Among crystals of the Cu3Au type that contain copper, a crystal with the wanted minimum optical phonon frequency

The minimum optical phonon frequency of 11 crystals of the Cu3Au type that contain copper is calculated one by one with EAM in LAMMPS until one comes within 3.00 cm⁻¹ of 163.30 cm⁻¹.

The table below gives the known mean atomic mass of each candidate.

| candidate | mean atomic mass (u) |
|---|---|
| Al3Cu | 36.12 |
| Cu3Pd | 74.26 |
| FeCu3 | 61.62 |
| CoCu3 | 62.39 |
| NiCu3 | 62.33 |
| Ti3Cu | 51.79 |
| CuAg3 | 96.79 |
| CuAu3 | 163.61 |
| Cu3Pt | 96.43 |
| Ni3Cu | 59.91 |
| Cu3Ag | 74.63 |

Since earlier results for crystals of the Cu3Au type that contain copper show that those with a higher mean atomic mass mostly have a lower minimum optical phonon frequency, the mean atomic mass of each candidate offered a guide to where its minimum optical phonon frequency would lie. Starting with CuAg3, the calculation gives 112.71 cm⁻¹. The result is too low. Turning to a lower mean atomic mass, the next candidate is Ti3Cu (51.79 u), which gives 158.19 cm⁻¹. A straight line through the last two results puts the target at a mean atomic mass of about 46.73 u. Of the candidates left, Al3Cu comes nearest (36.12 u), and it gives 161.01 cm⁻¹. The search ends here, as this crystal is the one that was looked for.